A crystal with the wanted density among crystals that contain sulfur

Target: a density of 3.51 g/cm³, within 0.20 g/cm³, among 13 crystals that contain sulfur. Each candidate is calculated separately with PBE in Quantum ESPRESSO. Here is the known mean atomic mass for every candidate:

| candidate | mean atomic mass (u) |
|---|---|
| Zr2SN (P4/mmm) | 57 |
| TaV2MoS6 (R3) | 57 |
| InPS3 (Immm) | 48 |
| Zn3Cd2TeS4 (R3m) | 68 |
| Pb5TeS4 (R-3m) | 129 |
| MgZnCdS3 (P3m1) | 50 |
| Pb6TeSe4S (P-6m2) | 143 |
| Li2ZnSnS4 (Pmn2_1) | 41 |
| MgHg3Se2S2 (P3m1) | 106 |
| NiCuS2 (P-6m2) | 47 |
| SrCaTeS (R3m) | 72 |
| CdPbTeS (P4/mmm) | 120 |
| Zr2CS (P6_3/mmc) | 57 |

Among crystals that contain sulfur, a higher mean atomic mass has mostly gone with a higher density in earlier results, so the search uses that as a guide.

Starting with CdPbTeS, the calculated density is 6.95 g/cm³.

That's too high, so next is a crystal with a lower mean atomic mass: Li2ZnSnS4, at 41 u. It gives 3.10 g/cm³.

The result is below the target, so the next candidate should have a higher mean atomic mass. MgZnCdS3 has 50 u and comes out at 3.58 g/cm³.

So this crystal is the one, and no further candidates need checking.